The aim was to find the strain along [010] under uniaxial stress at which the density of Co3Ni3Pt2 (Pm) reached 12.417 g/cm³, within 0.006 g/cm³. This was determined by calculations with SevenNet-0 in SevenNet. At no setting other than 0, +1.5, +3 and +4.5 % was a run possible.

A first calculation at +4.5 % yielded 12.349 g/cm³.

The result up to this point was too low. Because stretching a crystal usually lowers its density, the setting was changed to +1.5 %. This gave 12.419 g/cm³.

With this value inside the tolerance, the search was complete after two runs.